**Search among crystals of space group Pmmn for a given formation energy**

Sought: which of 13 crystals of space group Pmmn has a formation energy of -0.88 eV/atom, within 0.07 eV/atom. The formation energy is calculated with PBEsol in VASP, one candidate at a time.

Known mean nearest-neighbour distance of the candidates, from previous calculations:

\begin{tabular}{lr}
\hline
candidate & mean nearest-neighbour distance (Å) \\
\hline
ZnCuO2 & 2.071 \\
CsRbO2 & 2.177 \\
ScInN2 & 2.240 \\
HfGeO4 & 1.937 \\
ScAlN2 & 2.074 \\
Ag2PdSn & 2.793 \\
ScGaN2 & 2.130 \\
CrFeTe2 & 2.663 \\
AlCu & 2.490 \\
CuRh & 2.566 \\
NiSi & 2.334 \\
Nb2S5 & 2.253 \\
HfNbN2 & 2.210 \\
\hline
\end{tabular}

Earlier results for crystals of space group Pmmn show that those with a larger mean nearest-neighbour distance mostly have a higher formation energy. This was used to guide the choice.

The search starts with CuRh, for which a formation energy of 0.08 eV/atom is obtained.

Above target, so the next candidate has a smaller mean nearest-neighbour distance: Nb2S5 at 2.253 Å, giving -0.65 eV/atom.

A linear estimate from the last two results places the target near a mean nearest-neighbour distance of 2.154 Å. The closest remaining candidate, CsRbO2 at 2.177 Å, gives -1.11 eV/atom.

A straight line through the last two results puts the target at a mean nearest-neighbour distance of about 2.215 Å. Of those left, HfNbN2 comes nearest (2.210 Å) and gives -1.65 eV/atom.

Contrary to the rule of thumb, the value for HfNbN2 lies further from the target. Evidently more than the mean nearest-neighbour distance matters. The search proceeds. Since the last value falls short of the target, a candidate with a larger mean nearest-neighbour distance is chosen. ScInN2 (2.240 Å) gives -0.94 eV/atom.

With this, a crystal matching the target of -0.88 eV/atom is identified. The search ends here.